At which share of Sr replaced by Ca does the volume per atom of Sr2InPd2 (C2/c) come to 24.29 Å³, within 0.10 Å³? I tried to answer this with SevenNet-0 calculations in SevenNet. Only the following settings could be computed: 0, 25, 50, 75 and 100 %.

My first run, at 50 %, gives 24.97 Å³. The result is too high, and I do not yet know which way to turn. At 100 %, I get 23.62 Å³. The linear estimate from the last two runs is about 75 %. The nearest setting I can use is 75 %, which gives 24.30 Å³. This falls within the tolerance, and I stopped there.